For Y2ScInN4 (Cm), the in-plane stress is to be brought to -7.30 GPa, within 0.60 GPa, by choice of biaxial strain in the (001) plane. Each run is a calculation with PET-OMAD-S in UPET. Admissible settings: -2, -1, +1 and +2 %. No intermediate values can be computed.

The first run, at -1 %, gives -3.52 GPa.

The value so far is too high. Since more stretching needs more tensile stress, the next run uses -2 %. It gives -7.41 GPa. The result lies within the tolerance, and the search stops here, after two runs.